**A survey of crystals that contain sulfur for a prescribed longitudinal speed of sound**

Among 16 crystals that contain sulfur, a crystal is sought with a longitudinal speed of sound of 5.75 km/s, within a tolerance of 0.10 km/s. The longitudinal speed of sound of each candidate is calculated in turn with MACE-MPA-0, using MACE. The mean nearest-neighbour distance of each candidate is known from earlier calculations and is listed below.

| candidate | structure | mean nearest-neighbour distance (Å) |
|---|---|---|
| Al4FeHgS8 | F-43m | 2.4027 |
| HfSnS4 | I-4 | 2.4110 |
| NbCu3S4 | P-43m | 2.3464 |
| NaLiNbSbS6 | R3 | 2.4933 |
| Al4Te2SeS | Pm | 2.4849 |
| HfSn3Se4S4 | R-3m | 2.6410 |
| Ga4SiGeS2 | I-4 | 2.4055 |
| ZnNiSeS | Cm | 2.3129 |
| CaZrSO2 | P4/mmm | 2.3414 |
| Sn3SeS2 | P-3m1 | 2.9488 |
| PdS | P4_2/mmc | 2.3557 |
| MgCu2GeSe2S2 | C2 | 2.3505 |
| Zn8Se3S5 | P3m1 | 2.3857 |
| Li2CS3 | P6_3/mcm | 2.0214 |
| MnFeS2O8 | C2/m | 1.5894 |
| Yb4S3O | Pm-3m | 2.7322 |

Among crystals that contain sulfur, a larger mean nearest-neighbour distance has in earlier results mostly gone together with a lower longitudinal speed of sound. The search draws on this tendency.

The search begins with HfSn3Se4S4, whose longitudinal speed of sound is calculated to be 3.30 km/s.

Since the value falls short of the target, the next candidate should have a smaller mean nearest-neighbour distance. The choice falls on ZnNiSeS (2.3129 Å), which gives 4.26 km/s.

This result is too low, so a crystal with a smaller mean nearest-neighbour distance is taken next: Li2CS3, with a mean nearest-neighbour distance of 2.0214 Å. It gives 5.72 km/s.

This crystal thus satisfies the criterion, and the search ends here.